I looked for the biaxial strain in the (001) plane that brings the density of LuVO4 (I4_1/amd) to 6.12 g/cm³, within 0.01 g/cm³, using SevenNet-0+D3(BJ) in SevenNet and trying one setting after another. Bear in mind that the calculations can be set up at 0, +0.8, +1.6 and +2.4 % and at no other settings.

I started at 0 % and got 6.25 g/cm³.

Since the value was too high and stretching a crystal usually lowers its density, the sensible next step was +1.6 %. It gave 6.12 g/cm³.

Since this lies within the tolerance, the search was complete after two runs.